This search looked for a work function of 5.24 eV, within 0.05 eV, among 11 films that contain sulfur. The work function was computed candidate by candidate with PBEsol in VASP.

The mean nearest-neighbour distance of each candidate was known from earlier calculations and is listed below.

| candidate | crystal structure | film | mean nearest-neighbour distance (Å) |
|---|---|---|---|
| V2Te2S(11-20) | P-6m2 | 5.6 Å | 2.3755 |
| RuSbS(001) | P2_1/c | 11.5 Å | 2.3692 |
| TaHgS2(11-20) | R-3m | 8.3 Å | 2.4869 |
| ZnNiS4(010) | P2_1/c | 8.6 Å | 2.1666 |
| PdPtS2(110) | Pmm2 | 6.0 Å | 2.2501 |
| NbS2(100) | rutile | 9.0 Å | 2.3681 |
| NbPS(001) | Immm | 11.9 Å | 2.4352 |
| Sn4SO7(100) | – | 11 Å, S at the surface | 2.1000 |
| Nb2SnS(010) | Imm2 | 7.1 Å | 2.5465 |
| ScS(110) | rock salt | 5.5 Å | 2.5054 |
| NbVS4(100) | Cmmm | 8.2 Å | 2.3037 |

The search drew on earlier results for films that contain sulfur, in which a larger mean nearest-neighbour distance mostly coincided with a smaller work function.

The first calculation, for Nb2SnS(010), returned 4.30 eV.

Below target, so the search moved to a smaller mean nearest-neighbour distance: RuSbS(001) (2.3692 Å) gave 4.67 eV.

Too low. A smaller mean nearest-neighbour distance was sought, and PdPtS2(110), at 2.2501 Å, gave 5.47 eV.

A linear estimate from the last two results placed the target near a mean nearest-neighbour distance of 2.2843 Å. The closest candidate left was NbVS4(100), at 2.3037 Å, which gave 5.27 eV.

It matched 5.24 eV within the tolerance, which identified it as the crystal looked for. The search took four runs.